This search determines the biaxial strain in the (001) plane that brings the density of CaIn2Si2 (P4mm) to 3.94 g/cm³, within 0.01 g/cm³. Calculations use PBE+D3 and are performed in VASP. Runs are available only at the following settings: 0, +1, +2 and +3 %.

Run 1, at +3 %: 3.78 g/cm³. Because stretching a crystal usually lowers its density, and the value obtained so far is too low, the search moves to +1 %. This run gives 3.88 g/cm³. The last two results, joined by a straight line, put the target near -0.2 %. The run is made at 0 %, the closest available setting, and gives 3.94 g/cm³. The tolerance is met. No further runs are made.